### Finding the pressure that gives VMnAs2Br2 (Pm) a target density

At which pressure does the density of VMnAs2Br2 (Pm) reach 5.82 g/cm³, within 0.01 g/cm³? We answer this with PBEsol calculations in VASP. Our choice is restricted to 0, 0.5, 1 and 1.5 GPa, because these are the only settings at which a run can be done.

We begin with 1.5 GPa, which gives 5.92 g/cm³. The current value is too high, and since pressure raises the density, we choose 1 GPa for the next run. It yields 5.85 g/cm³.

The last step went the right way but not far enough, so we go further, to 0 GPa. This gives 5.72 g/cm³. Since the results at 0 GPa and 1 GPa are on opposite sides of the target, the next run is at 0.5 GPa, in between. It gives 5.78 g/cm³. The target of 5.82 g/cm³ falls between the results for 0.5 GPa and 1 GPa, but both miss it by more than the tolerance. Of the two, 1 GPa is closer, giving 5.85 g/cm³. Interpolating linearly between them, we would reach 5.82 g/cm³ at about 0.79 GPa.